We now ask at which biaxial strain in the (001) plane the Fermi velocity of FeNiPt2 (P4/mmm) reaches 4.334 ×10⁵ m/s, to within 0.010 ×10⁵ m/s, and we answer this with calculations using r2SCAN in the unnamed plane-wave code. We should keep in mind that runs are possible only at -1.5, -0.75, 0, +0.75 and +1.5 %.

The first run, at 0 %, gives 4.393 ×10⁵ m/s. The value is above the target, but from one run alone we cannot tell in which direction to go. A second run at +1.5 % gives 4.249 ×10⁵ m/s.

A straight line through the last two runs reaches the target at about +0.61 %. The nearest available setting is +0.75 %, which gives 4.332 ×10⁵ m/s. That falls within the tolerance, so no further runs are needed, and the search is complete after three runs.

It is helpful to see the whole sequence at once, so the table below gives each run described above in the order in which it was carried out.

```
strain (%)  mean Fermi velocity (×10⁵ m/s)
0                                    4.393
1.5                                  4.249
0.75                                 4.332
```